## The share of Sb replaced by As at which AlB3Sb4 (P-43m) reaches a chosen density

For AlB3Sb4 (P-43m), the density is to be brought to 5.078 g/cm³, within 0.040 g/cm³, by choosing the share of Sb replaced by As. Calculations with PBEsol in VASP at different settings settle the question. Here the available settings are 0, 25, 50, 75 and 100 %, and results exist for no others.

Starting at 50 %, the result is 5.169 g/cm³. This is too high, and with a single run it is not clear which way to go, so a second run is made at 0 %. It gives 5.489 g/cm³. The linear estimate from the last two runs is about 64 %, so the next run is at the nearest available setting, 75 %. It gives 4.950 g/cm³. The search therefore stops without success. The results for 50 % and 75 %, two neighbouring settings, enclose 5.078 g/cm³, but neither is within the tolerance. We report 50 % as the closest, with 5.169 g/cm³, and note that a straight line between the two results reaches the target at about 60 %.